**Finding the biaxial strain in the (001) plane that gives Sc2GeTe3Se (Imm2) a chosen volume per atom**

The aim is to find the biaxial strain in the (001) plane at which Sc2GeTe3Se (Imm2) has a volume per atom of 27.681 Å³, within 0.060 Å³. The runs use PBE in VASP 6.6.1. Calculations are available only at -3.6, -2.4, -1.2 and 0 %.

The first run is made at 0 %. The result is 28.118 Å³. The last result was too high. In general, stretching a crystal usually gives it more volume. This led to -2.4 % as the next setting, with a result of 27.217 Å³. A linear estimate from the last two runs puts the target near -1.2 %. The closest setting is -1.2 %, which gives 27.650 Å³. This is close enough to the target. The search took three runs in all.